### Selecting by effective hole mass among crystals that contain nitrogen

I sought, among 9 crystals that contain nitrogen, a crystal with an effective hole mass of 0.48 mₑ within 0.03 mₑ. The effective hole mass was computed with GLLB-SC in GPAW, one candidate at a time. The geometries come from an earlier relaxation with PBE.

From earlier calculations, the band gap of each candidate is already known. I list these values in the following table.

| candidate | structure | band gap (eV) |
|---|---|---|
| YAl5N6 | P3m1 | 4.30 |
| Ga2B3P2N3 | Cm | 1.85 |
| GaN | P6_3/mmc | 2.16 |
| GaN | wurtzite | 2.90 |
| ScBN2 | Pna2_1 | 3.54 |
| Ga5InN6 | Cm | 2.08 |
| Al3InN4 | Pm | 3.46 |
| HfGePb2N4 | Cm | 3.33 |
| Hf3Si3N8 | R-3m | 3.10 |

My choice is guided by earlier results for crystals that contain nitrogen, in which those with a larger band gap mostly also show a larger effective hole mass.

1. A first calculation, for Al3InN4, gives 0.78 mₑ.
2. This is too high, so I turned to a crystal with a smaller band gap: Hf3Si3N8, whose band gap is 3.10 eV. It gives 0.74 mₑ.
3. As the value is too high, I went on to GaN (P6_3/mmc), whose band gap of 2.16 eV is smaller. The calculation gives 0.48 mₑ.

This is the crystal I was looking for, so the search ends here, after three runs.